# Determination of the biaxial strain in the (0001) plane that sets the density of Hg2SeS (P3m1)

The task is to find the biaxial strain in the (0001) plane at which the density of Hg2SeS (P3m1) reaches 8.07 g/cm³, within 0.02 g/cm³. This is determined by calculations with Stillinger-Weber in LAMMPS. Permitted settings for the runs: -3.6, -2.4, -1.2 and 0 %.

A first calculation at −1.2 % yields 8.11 g/cm³. Stretching a crystal usually lowers its density, and the value so far is too high. The next run accordingly uses 0 % and yields 8.00 g/cm³. Of the available settings, −1.2 % and 0 % are neighbours whose results lie on either side of the target of 8.07 g/cm³, both outside the tolerance. −1.2 % gives the closest value, 8.11 g/cm³. The target would be reached at about −0.8 % on a straight line between the two results.